We determine the biaxial strain in the (001) plane at which the volume per atom of LaNbSi2O8 (I-4m2) reaches 12.39 Å³ to within 0.02 Å³, using PBE calculations in VASP 6.6.1. No settings other than 0, +0.75, +1.5 and +2.25 % were included in the calculations.

An initial run at 0 % yields 12.12 Å³. The present value is too low. Because stretching a crystal usually gives it more volume, the appropriate next setting is +1.5 %, and this yields 12.39 Å³. Agreement with 12.39 Å³ is thus achieved within the tolerance, concluding the search after two runs.